To find which of 10 crystals of the CsCl type that contain silicon has a Fermi velocity of 4.60 ×10⁵ m/s within 0.30 ×10⁵ m/s, I calculated the candidates one by one using VASP 6.6.1 at the PBE level.

For each candidate, the volume per atom was already available from earlier calculations. These values are as follows.

| candidate | volume per atom (Å³) |
|---|---|
| YSi | 22.091 |
| OsSi | 12.981 |
| FeSi | 10.508 |
| NiSi | 11.408 |
| SiPb | 24.075 |
| PdSi | 14.382 |
| MoSi | 14.139 |
| InSi | 21.311 |
| CrSi | 12.002 |
| PtSi | 14.577 |

In earlier results for crystals of the CsCl type that contain silicon, those with a larger volume per atom mostly had a higher Fermi velocity. I relied on this when choosing the next candidate.

A first calculation for PtSi gave 9.17 ×10⁵ m/s. With the result too high, a smaller volume per atom was called for, and FeSi (10.508 Å³) came next, giving 2.27 ×10⁵ m/s. From the last two results, a linear estimate pointed to a volume per atom of about 11.882 Å³. Among the remaining candidates, CrSi was closest, with 12.002 Å³, and its result was 3.22 ×10⁵ m/s. I estimated the required volume per atom at about 14.172 Å³ with a straight line through the last two points. MoSi, at 14.139 Å³, was the closest match left and gave 4.42 ×10⁵ m/s. This crystal is the one that was sought, and the search ended after four runs.